To find the biaxial strain in the (0001) plane at which MnNiO3 (R-3) has a volume per atom of 9.16 Å³, within 0.01 Å³, a series of PBEsol calculations was run in GPAW 26.7.0. Runs can be performed at -0.8, 0, +0.8 and +1.6 %, and at no settings in between.

We start at 0 %, where the calculation yields 9.10 Å³.

At this point the result is too low. It is known that stretching a crystal usually gives it more volume. This points the search toward +0.8 %, where the value is 9.17 Å³.

Since this falls within the tolerance, the search is finished.